This part of the work searches over pressure for Lu (hcp) until its c-axis product of resistivity and mean free path matches 5.5 ×10⁻¹⁶ Ω m² to within 0.1 ×10⁻¹⁶ Ω m², using PBEsol calculations in the unnamed plane-wave code. Only 0, 2, 4 and 8 GPa are open to us as settings for the runs.

Starting from 8 GPa, we get 5.3 ×10⁻¹⁶ Ω m².

A value that is too low from the very end of the range narrows things down to one side. Our next run therefore used 4 GPa, and it returned 5.5 ×10⁻¹⁶ Ω m². At 4 GPa we get 5.5 ×10⁻¹⁶ Ω m², close enough to 5.5 ×10⁻¹⁶ Ω m², and the search ends after two runs.